## Finding the biaxial strain in the (110) plane that gives MnFeNi6 (P4/mmm) a chosen mean nearest-neighbour distance

We want to find the biaxial strain in the (110) plane at which MnFeNi6 (P4/mmm) has a mean nearest-neighbour distance of 2.484 Å, with a tolerance of 0.003 Å. To do this, we run MEAM calculations in LAMMPS at several settings. Runs were not possible at arbitrary settings. We could use 0, +1.2, +2.4 and +3.6 % and no others.

We begin at +3.6 % and obtain 2.451 Å. With the starting setting at one extreme and its result too low, the remaining options all lay in one direction. Following that direction, +2.4 % was run next and gave 2.467 Å. A straight line through the last two runs reaches the target at about +1.1 %. The nearest available setting is +1.2 %, which gives 2.486 Å. This meets the target within the tolerance, and the search stops here. All together, three runs were made.